The search covers 11 crystals of space group C2/m. The goal is a band gap of 4.895 eV, within 0.200 eV. Each candidate is calculated in turn with HSE06 in VASP. The crystal structures used here were relaxed beforehand with PBE. The mean atomic mass of each candidate is listed below. These values are already known.

| candidate | mean atomic mass (u) |
|---|---|
| Na2LaLuS4 | 61.01 |
| HfPt2SnS8 | 78.65 |
| Li2TaNbO6 | 38.37 |
| Zr2TiSiO8 | 32.20 |
| Zr2HfWS8 | 66.77 |
| MnGeS2 | 47.92 |
| Lu2Si2O7 | 47.10 |
| InAu7O4 | 129.80 |
| HfZnTl2S4 | 97.61 |
| NaZr2BiO6 | 51.04 |
| Mg2As2O7 | 28.22 |

In crystals of space group C2/m, mean atomic mass and band gap mostly move in opposite directions, according to earlier results. So a higher mean atomic mass points to a smaller band gap. This guides the choice. The search starts with InAu7O4, whose band gap is 1.329 eV. The result lies below the target. Next is HfPt2SnS8, with a lower mean atomic mass of 78.65 u. It gives 1.502 eV. This is below the target. A candidate with a lower mean atomic mass is needed, and Mg2As2O7 (28.22 u) is chosen. It gives 4.858 eV. This crystal meets the target of 4.895 eV. The search stops here.